In this example we search among 12 crystals that contain mercury. The goal is an effective electron mass of 0.28 mₑ, within 0.01 mₑ. We run r2SCAN calculations in VASP, one candidate after another. The crystal structures were relaxed before these calculations. This was done with another method, PBE.

Before we start, let us look at what is known. Earlier calculations provide the band gap of each candidate. The table lists them.

| candidate | band gap (eV) |
|---|---|
| Be2HgS3 (P6_3mc) | 1.37 |
| Cd2Hg2SeS3 (Amm2) | 0.31 |
| Cd5HgTe6 (P3m1) | 0.60 |
| MgHg3Ge2Se8 (C2) | 0.83 |
| Cd3HgSeS3 (Pm) | 0.84 |
| Cd2Hg2SeS3 (Pmm2) | 0.30 |
| Zn2CdHgSe4 (P-42m) | 0.69 |
| Cd3HgSe3S (Pm) | 0.56 |
| Cu6Hg3As4S12 (R3) | 0.45 |
| Cs2CdHgF6 (Fm-3m) | 2.34 |
| Mg2CdHgSe4 (Pmm2) | 1.37 |
| Cd3Hg2SeS4 (R3m) | 0.35 |

Earlier results for crystals that contain mercury show a trend. Those with a larger band gap mostly have a larger effective electron mass. We use this to guide our choice.

The first candidate is Zn2CdHgSe4. Its effective electron mass comes out as 0.07 mₑ. This result is too low. So we pick a crystal with a larger band gap. We choose Be2HgS3, whose band gap is 1.37 eV. It gives 0.27 mₑ. That is a match. The crystal meets the target of 0.28 mₑ, and the search ends after two runs.